This page records a search for the biaxial strain in the (110) plane that brings the maximum zone-centre phonon frequency without LO shift of Au2Pb (cubic Laves) to 201.2 cm⁻¹ (tolerance 0.2 cm⁻¹), using LDA in SIESTA. Runs are possible at 0, +1.2, +2.4 and +3.6 % and at no other settings.

First run: 0 %, result 208.8 cm⁻¹.
The next run uses +1.2 % and gives 206.3 cm⁻¹. I chose it because the first run, made at the extreme setting, gave a result that was too high, so only settings on one side were left.
From a linear estimate over the last two runs, the target should be near +3.6 %. The nearest setting I can use is +3.6 %: 200.6 cm⁻¹.
Since +1.2 % and +3.6 % bracket the target, the next run is at +2.4 %, between them, giving 201.2 cm⁻¹.
The target of 201.2 cm⁻¹ is met within the tolerance, and the search stops.

I have put every run from the steps above into the following table, in the order they were made.

| strain (%) | max. phonon at Γ, no LO shift (cm⁻¹) |
|---|---|
| 0 | 208.8 |
| 1.2 | 206.3 |
| 3.6 | 200.6 |
| 2.4 | 201.2 |